The aim of this search is to find which of 10 crystals of two elements has a minimum optical phonon frequency of 92 cm⁻¹, within 6 cm⁻¹. The minimum optical phonon frequency is calculated for one candidate at a time with PBEsol in VASP 6.6.1.

For each candidate, the volume per atom has been determined in earlier calculations. These values are as follows.

| candidate | volume per atom (Å³) |
|---|---|
| MgTe (P4_2/mnm) | 34.87 |
| CuSe (P4_2/mmc) | 20.52 |
| Si3Ge (P-6m2) | 20.61 |
| AlRh2 (I4/mmm) | 13.39 |
| NiAg (R-3m) | 13.53 |
| Li3Sb (P4/mmm) | 17.93 |
| Si2Ge (I-4m2) | 20.99 |
| VC (WC type) | 9.05 |
| W2Mo (CdI2 type) | 15.61 |
| In2Sn (antifluorite) | 29.91 |

Among crystals of two elements, earlier results indicate that a larger volume per atom mostly goes with a lower minimum optical phonon frequency. The selection of candidates is guided accordingly.

1. The first candidate is CuSe, whose minimum optical phonon frequency comes out as 111 cm⁻¹.
2. As the value is too high, the search moved to a larger volume per atom, taking Si2Ge (20.99 Å³). The outcome was 94 cm⁻¹.

This identifies the crystal sought, and no further candidates need to be examined.